For NaSrHfNbO6 (F-43m), the biaxial strain in the (001) plane is sought at which the volume per atom comes to 13.793 Å³, with a tolerance of 0.030 Å³. Each run is a SevenNet-0+D3(BJ) calculation in SevenNet 0.13.0. Calculations are available only at 0, +1, +2 and +3 %.

The first run, at 0 %, gives 13.365 Å³. It is known that stretching a crystal usually gives it more volume. Given a result that is too low, the search continued with +1 %, which gave 13.573 Å³. A straight line through the last two runs reaches the target at about +2.1 %. The nearest available setting is +2 %, which gives 13.784 Å³. This meets the target 13.793 Å³ within the tolerance, and no further run is needed.